We ask which of 9 crystals of space group Cm has a band gap of 3.280 eV, within 0.060 eV. We compute the band gap for one candidate at a time with PBE in the unnamed code.

Known values of the mean nearest-neighbour distance, from earlier calculations, are listed for each candidate in the table.

| candidate | mean nearest-neighbour distance (Å) |
|---|---|
| Y2TaSbO8 | 2.021 |
| GaIn3Sb4 | 2.786 |
| Al2AsP | 2.409 |
| Cd6TeSe2S3 | 2.623 |
| In4SbAsP2 | 2.630 |
| Ti2NbAl8 | 2.733 |
| Si7Ge8Sn | 2.431 |
| Mg3ZnCd2Hg2Se8 | 2.585 |
| Al3In3Bi3As2P | 2.567 |

Among crystals of space group Cm, those with a larger mean nearest-neighbour distance mostly have a smaller band gap, according to earlier results. The search uses this trend. Mg3ZnCd2Hg2Se8 is calculated first. The result is 0.763 eV. This falls short of the target. The next candidate has a smaller mean nearest-neighbour distance. We choose Y2TaSbO8, with 2.021 Å, which yields 3.261 eV. It matches 3.280 eV within the tolerance. The search ends after two runs.